For 13 crystals that contain silicon, the question is which one reaches a mean nearest-neighbour distance of 1.8979 Å within 0.0200 Å. One candidate after another is calculated with PET-MAD-S 1.6, using UPET 0.3.1. Known values of the mean atomic mass for all candidates appear in the table below.

\begin{tabular}{lr}
\hline
candidate & mean atomic mass (u) \\
\hline
Al8SiGe2C3 (Cm) & 30 \\
Si2SnPbC2 (P3m1) & 68 \\
Zr2Nb2Si3Ge (Pm) & 66 \\
Ba4Mg2In2Si3Ge (Fmm2) & 82 \\
Si4SnC5 (R3m) & 29 \\
Si6Ge4SnPbC4 (Pm) & 52 \\
TaNbW2Si6Ge2 (Pm) & 80 \\
Hf3Si2 (P4/mbm) & 118 \\
Si2Ge5Sn (P-42m) & 67 \\
Si2Ge3Pb (I-4m2) & 80 \\
Si3Ge4Sn3 (Cm) & 73 \\
SiGe (Iba2) & 50 \\
Ru2SiGe (P-3m1) & 76 \\
\hline
\end{tabular}

Earlier results for crystals that contain silicon show that those with a higher mean atomic mass mostly have a larger mean nearest-neighbour distance, and this guides the choice.

Calculation begins with Si2SnPbC2, which gives 2.1163 Å. Since the result exceeds the target, the next candidate is SiGe, with a lower mean atomic mass of 50 u. Its result is 2.3726 Å. With SiGe, the value moves away from the target despite the rule of thumb, so the mean atomic mass cannot be all that counts. The search proceeds. Because the last result is too high, Si4SnC5 is chosen next for its lower mean atomic mass, 29 u. It yields 1.9008 Å. In total three runs were needed to find the crystal that was looked for.